We want the pressure at which the shortest interatomic distance of CrO2 (rutile) reaches 1.81 Å, within 0.01 Å. PBEsol calculations in the unnamed code answer this. We restrict the search to the settings we can compute, which are -1, 0, 30 and 45 GPa.

The first run, at 0 GPa, gives 1.88 Å. Our current result is too high. Because pressure usually brings the atoms closer together, we choose 30 GPa next. That run gives 1.81 Å. We are within the tolerance now, and the search stops after two runs.